At which biaxial strain in the (001) plane does the volume per atom of ScGaIn2N4 (Cm) come to 13.778 Å³, within 0.010 Å³? We answer this with LDA calculations in CP2K. Runs are available at -1.5, -1, -0.5 and 0 % and at no other setting.

The first run, at -1 %, gives 13.701 Å³.

The value so far is too low. Since stretching a crystal usually gives it more volume, the search moves to -0.5 %, which gives 13.772 Å³.

That meets the target of 13.778 Å³ within the tolerance, and the search stops after two runs.